# Matching a target volume per atom within crystals of space group P4/nmm that contain tantalum

Which of 10 crystals of space group P4/nmm that contain tantalum has a volume per atom of 17.254 Å³, within 0.200 Å³? Runs with PBEsol in GPAW test one candidate at a time.

Each candidate's mean atomic mass is already available:

| candidate | mean atomic mass (u) |
|---|---|
| TaMo | 138 |
| TaVN | 82 |
| TiTa | 114 |
| TaSiP | 80 |
| TiTa2N | 106 |
| TaPO5 | 42 |
| TaSiAs | 95 |
| TaSiSb | 110 |
| TaMoN | 97 |
| TaAg | 144 |

For crystals of space group P4/nmm that contain tantalum, earlier results link mean atomic mass and volume per atom. A higher mean atomic mass mostly comes with a larger volume per atom. The choice below follows this.

The first candidate, TaMoN, gives 12.148 Å³. Too low. So the next candidate has a higher mean atomic mass. This is TaAg, at 144 u. Result: 17.258 Å³. The result is within the tolerance. This crystal is the answer. The search took two runs.